Target: a longitudinal speed of sound of 4.81 km/s, within 0.09 km/s. Candidates: 9 crystals that contain cadmium. Each is calculated in turn with SevenNet-l3i5, using SevenNet 0.13.0. Each candidate's volume per atom, as found in earlier calculations, is given in the table.

| candidate | volume per atom (Å³) |
|---|---|
| Cd7Te2Se2S3 (Imm2) | 29.8 |
| MgZn3Cd2O6 (R3) | 13.8 |
| ZnCd5Se5S (Pm) | 28.1 |
| MgGa4CdO8 (F-43m) | 11.4 |
| Zn3CdO4 (Amm2) | 14.1 |
| Mg2Cd2TeSe3 (Pmm2) | 30.0 |
| CdHg4Se5 (Imm2) | 30.7 |
| Mn2ZnCdO4 (P4/mmm) | 11.8 |
| CdP4 (P2_1/c) | 21.0 |

For crystals that contain cadmium, a larger volume per atom has mostly gone with a lower longitudinal speed of sound in earlier results, and the choice follows this.

The search starts with CdHg4Se5, which gives 2.92 km/s. Since the value is too low, the next candidate has a smaller volume per atom: Zn3CdO4, with 14.1 Å³. Result: 5.11 km/s. The value exceeds the target, so the choice moves to a larger volume per atom. CdP4 (21.0 Å³) gives 4.58 km/s. All three runs are done, and none gives the wanted crystal. By the search rule and the results, its volume per atom should be between 14.1 Å³ and 21.0 Å³, but no untried candidate falls there. The closest result was 4.58 km/s, for CdP4.